Among 15 crystals of space group Pmm2, which one has a band gap of 1.241 eV to within 0.080 eV? I find out by calculating candidates one by one with HSE06@PBE, in GPAW. Before these calculations I relaxed the crystal structures with a different method, PBE.

The table below gives the known mean atomic mass of all candidates.

```
candidate    mean atomic mass (u)
TaNb3N4                     64.46
Al5GaAs3P3                  43.53
ZnCd2TeSeS                  88.14
ZnCd3Se2S2                  78.08
CsGeI2Br                   107.85
Zn3CdTeSe3                  84.13
Cd8Te6SeS                  110.99
BaPbAsBr                   124.84
AuSn2PO6                    56.14
SiGe3Sn4O16                 40.70
SrPbPI                     113.17
BC2N                        12.21
WSnO5                       54.65
ZrHf3Se8                   104.87
CaCdAsBr                    76.83
```

Among crystals of space group Pmm2, a higher mean atomic mass has mostly gone with a smaller band gap in earlier results. I let this guide which candidate to try. I start with SrPbPI and obtain 0.600 eV. Too low. I therefore pick Zn3CdTeSe3, whose mean atomic mass is lower at 84.13 u, and obtain 1.534 eV. Drawing a straight line through the two latest results, I expect the target at a mean atomic mass of roughly 93.24 u. Among those left, ZnCd2TeSeS, at 88.14 u, is nearest, and I obtain 1.185 eV. With this result the crystal matches the target, and I stop.